## The bulk modulus of crystals that contain oxygen: a search for a set value

Which of 12 crystals that contain oxygen has a bulk modulus of 131.32 GPa, within 7.00 GPa? We calculate the bulk modulus for one candidate at a time, with MACE-MPA-0 in MACE 0.3.16.

The volume per atom of every candidate is known from earlier calculations. Here they are.

| candidate | volume per atom (Å³) |
|---|---|
| Si3Sn9O16 (C222) | 14.907 |
| Mg3Pb2As2O2 (I4/mmm) | 19.088 |
| Cs2K3AgTeO2 (P-4m2) | 35.093 |
| BaSrHf2O6 (Fm-3m) | 14.537 |
| La2CoO4 (I4/mmm) | 13.761 |
| PtOsO4 (Cmmm) | 11.166 |
| SiPb6O8 (F-43m) | 21.048 |
| HfTi2Pb3O9 (Pmm2) | 13.909 |
| Li7InO4 (Pmmm) | 11.559 |
| HfSiSn2O8 (C2) | 21.969 |
| Ti2AlCuO6 (R3) | 10.120 |
| TiSi2GeO8 (Imm2) | 9.092 |

Earlier results hold a useful hint for crystals that contain oxygen. Those with a larger volume per atom tend to have a lower bulk modulus. So the volume per atom guides the search. First we calculate Cs2K3AgTeO2. Its bulk modulus is 20.63 GPa. The result is too low. A crystal with a smaller volume per atom should help. We choose HfSiSn2O8, at 21.969 Å³, and get 19.19 GPa. The result for HfSiSn2O8 moved away from the target, against the rule of thumb. So the volume per atom is not all that counts. We continue the search. To raise the value, PtOsO4 is calculated (volume per atom 11.166 Å³, smaller): 193.79 GPa. The straight line through the last two results reaches the target at a volume per atom of about 15.031 Å³, and Si3Sn9O16 (14.907 Å³) is closest among those left. It gives 68.81 GPa. Linear estimate puts the volume per atom at about 13.036 Å³, so La2CoO4 (13.761 Å³) is next. It gives 132.37 GPa. This is the crystal we want. It took five runs to find it.